SnTeO3 (R3c): vary pressure until the volume per atom is 16.4 Å³ (tolerance 0.2 Å³). Calculated with PBE using the unnamed code. Runs are available only at 0, 0.3, 0.7, 1.5, 3, 5, 7.5 and 10 GPa.

At 0 GPa: 17.5 Å³. Because pressure lowers the volume per atom, a value that is too high calls for a step toward 0.3 GPa. Run at 0.3 GPa: 17.2 Å³.

Continue further, to 1.5 GPa: 16.4 Å³. This is within the tolerance around the target of 16.4 Å³, so the search ends here after three runs.